Which of 10 crystals of space group P4/mmm has a transverse speed of sound of 3.42 km/s, within 0.07 km/s? The transverse speed of sound is calculated for one candidate at a time, with LDA in the unnamed plane-wave code. The table lists the candidates with their volume per atom. The values come from earlier calculations.

\begin{tabular}{lr}
\hline
candidate & volume per atom (Å³) \\
\hline
CoNiPt4 & 13.30 \\
CdAg & 17.38 \\
Mn4Co3Pt & 11.51 \\
Ba2TiRuO6 & 12.11 \\
FeNiPt2 & 12.83 \\
ZrTiN2 & 10.47 \\
LiNiCu2 & 10.52 \\
Cs2TaNbO6 & 13.42 \\
SrCaSn2O6 & 12.79 \\
Sc2GaCo & 15.78 \\
\hline
\end{tabular}

In crystals of space group P4/mmm, the volume per atom and the transverse speed of sound mostly move in opposite directions, as earlier results show. Those with a larger volume per atom thus tend to have a lower transverse speed of sound. This guided the search.

The search starts with ZrTiN2. The result is 5.20 km/s.

The value is too high. The search moves to a larger volume per atom. Cs2TaNbO6, with 13.42 Å³, gives 4.06 km/s.

By a linear estimate, the target lies at a volume per atom of about 15.08 Å³. The nearest candidate left is Sc2GaCo (15.78 Å³). It gives 2.76 km/s.

Of the values computed in three runs, the one for Cs2TaNbO6 (4.06 km/s) came closest. By those results and the search rule, the wanted crystal should have a volume per atom between 13.42 Å³ and 15.78 Å³. No untried candidate falls there, so the search ends without a result.